This search looks for the pressure at which the minimum direct gap of Ge2Sn2Se3S (Pm) equals 0.372 eV, to within 0.020 eV. All runs are done with WC in ABINIT 10.8.3. The crystal structures were relaxed beforehand with r2SCAN+rVV10. A run can be set up at 0, 1.5, 3 and 4.5 GPa, but not at any other setting.

The first setting is 3 GPa, and it gives 0.501 eV. The result is too high, but a single run does not show the direction. The next run, at 4.5 GPa, gives 0.370 eV. This is within the tolerance. The search is complete. Interpolated between the runs, 0.372 eV itself lies at about 4.48 GPa.